For AlBAs2 (R3m), the biaxial strain in the (0001) plane is sought at which the basal-plane lattice thermal conductivity at 300 K comes to 60.93 W/(m K), within 0.60 W/(m K). Each run is a calculation with PBEsol in VASP 6.6.1. The set of settings at which calculations were possible is limited to -1, 0, +1 and +2 %.

The search begins at -1 %, where the value obtained is 64.06 W/(m K). A value that is too high at an extreme setting leaves only one direction open. Accordingly, +1 % was examined next, and it gave 56.76 W/(m K). Drawing a straight line through the two most recent results suggests about -0.1 %. The run is therefore made at 0 %, the nearest available setting, and yields 60.75 W/(m K). Since this agrees with the target of 60.93 W/(m K) to within the tolerance, the search concludes after three runs.